The aim of this search is a surface energy of 2.23 J/m² within 0.10 J/m² among 12 films with (110) faces. The surface energy of each candidate was calculated individually with PBEsol in Quantum ESPRESSO.

The table below gives the mean nearest-neighbour distance of every candidate, taken from earlier calculations.

| candidate | crystal structure | film | mean nearest-neighbour distance (Å) |
|---|---|---|---|
| CsCl(110) | CsCl type | 5.7 Å | 3.4162 |
| BP(110) | zinc blende | 14.4 Å | 1.9350 |
| FeRh(110) | CsCl type | 12.6 Å | 2.5387 |
| Sc3InN4(110) | P4/mmm | 4.5 Å | 2.1406 |
| SnSe(110) | rock salt | 12.6 Å | 2.8006 |
| CaCl2(110) | fluorite | 9.4 Å | 2.7289 |
| NaBr(110) | rock salt | 6.3 Å | 2.9114 |
| FeW3(110) | Fm-3m | 6.5 Å | 2.6048 |
| TiMoN(110) | Imma | 7.4 Å | 1.9789 |
| NbW4(110) | I4/mmm | 4.5 Å | 2.5820 |
| SnP(110) | I4mm | 10.8 Å | 2.6229 |
| GaInSe2(110) | P4/mmm | 11.3 Å | 2.7477 |

For films with (110) faces, earlier calculations show that the surface energy mostly falls as the mean nearest-neighbour distance rises: a larger mean nearest-neighbour distance usually comes with a lower surface energy. This guided my choice.

For the first candidate, Sc3InN4(110), the calculation gives 1.17 J/m². The value is below the target. Moving to a smaller mean nearest-neighbour distance, I calculated BP(110), whose mean nearest-neighbour distance is 1.9350 Å, and found 2.21 J/m². With this result, the crystal meets the target value 2.23 J/m², and no further candidates were needed.